Let us find the pressure at which ZnS (zinc blende) reaches a minimum direct gap of 3.69 eV, to within 0.03 eV. We try settings one at a time, calculating each with GPAW at the HSE06@PBE level. The atomic positions and cell shapes were taken from a relaxation with PBEsol. Keep in mind that results can be obtained for 0, 2.5, 5, 7.5 and 10 GPa only, so those are the settings we can check.

At 7.5 GPa, the first calculation gives 3.81 eV. Too high so far. To see which way the value moves, we make a second run at 10 GPa, which gives 3.93 eV.

Using a linear estimate through the last two points gives about 5.0 GPa. The nearest setting is 5 GPa, and there the value is 3.69 eV. We are within the tolerance now, and the search stops.